### Finding a crystal with a target minimum direct gap among crystals that contain arsenic

The question is which of 17 crystals that contain arsenic has a minimum direct gap of 2.9 eV, within 0.2 eV. The minimum direct gap was calculated for one candidate at a time, with MS2 in VASP. Before these calculations, the structures were relaxed with a different method, r2SCAN.

Below, the candidates are listed with their mean atomic mass, known in advance.

| candidate | mean atomic mass (u) |
|---|---|
| La3Au3As4 (I-43d) | 130.7 |
| K2As4S7 (C2/c) | 46.3 |
| CsAsF6 (R-3) | 40.2 |
| SrCd2As2 (P-3m1) | 92.5 |
| YAsO4 (I4_1/amd) | 38.0 |
| Zn2SiGeAs4 (Pc) | 66.4 |
| Na5Cd2As3 (I4/mmm) | 56.5 |
| Ga2BAsP2 (I-4m2) | 47.9 |
| Zn2As2O7 (C2/m) | 35.7 |
| Al2Ga3As5 (I-4m2) | 63.8 |
| Ag3AsS3 (R3c) | 70.7 |
| AlIn2SbAs2 (Imm2) | 88.0 |
| Al2BAsP2 (I-4m2) | 33.6 |
| AlGa2In2As5 (R3m) | 77.1 |
| AlGa2As2P (Cm) | 57.9 |
| InAsO4 (P3_121) | 42.3 |
| TaNb2AsO10 (Pm) | 43.0 |

The choice of the next candidate is guided by earlier results for crystals that contain arsenic, in which a higher mean atomic mass mostly coincided with a smaller minimum direct gap.

1. For the first candidate, AlIn2SbAs2, the minimum direct gap comes out as 0.3 eV.
2. That is too low, so the next candidate should have a lower mean atomic mass: K2As4S7, at 46.3 u. It gave 2.2 eV.
3. Since the result is below the target, I chose a crystal with a lower mean atomic mass, namely Zn2As2O7 (35.7 u), which gave 2.7 eV.

The result agrees with 2.9 eV, which identifies this crystal as the one sought.